Finding the biaxial strain in its plane that gives HfSn2S6 (single layer) the wanted minimum direct gap

This search looks for the biaxial strain in its plane at which the minimum direct gap of HfSn2S6 (single layer) hits 1.185 eV to within 0.010 eV, using PBEsol as implemented in Quantum ESPRESSO 7.5. Only 0, +1.2, +2.4 and +4.8 % are available as settings for a run.

Our first setting is 0 %. It gives 1.475 eV.

The first run sat at one end of the available range and came out too high, so only settings on one side remain. The next run uses +2.4 % and gives 1.340 eV.

The linear estimate from the two latest results is about +5.2 %. At +4.8 %, the nearest available setting, the result is 1.181 eV.

That is within the tolerance, so the search ends here.